Among 11 crystals that contain germanium, we seek one with a density of 3.20 g/cm³ within 0.30 g/cm³. The calculations use PBEsol as implemented in CP2K 2026.2, one candidate at a time. The table below lists the known mean atomic mass of each candidate.

| candidate | mean atomic mass (u) |
|---|---|
| Ge3SnSe4 (Pmmm) | 81.6 |
| SiGeO4 (C222_1) | 27.5 |
| TiTaGe2 (Pmmm) | 93.5 |
| W2SiGe (P-6m2) | 117.1 |
| Co6Pd2Si7Ge (Pm) | 52.2 |
| Zr2Si3Ge3C2 (R3m) | 50.9 |
| SrCuGe3 (Fmm2) | 73.8 |
| Si3Ge (P3m1) | 39.2 |
| ZrSiGeSnO8 (Pm) | 36.6 |
| Ge3Sn2Pb7 (P3m1) | 158.8 |
| SiGe3 (P3m1) | 61.5 |

Among crystals that contain germanium, those with a higher mean atomic mass mostly have a higher density, according to earlier results. The search uses this trend.

The first candidate is Co6Pd2Si7Ge. Its density comes out as 6.98 g/cm³. Since the value is above the target, we try SiGeO4, with a lower mean atomic mass of 27.5 u. This gives 3.21 g/cm³. It matches 3.20 g/cm³ within the tolerance. The search ends after two runs.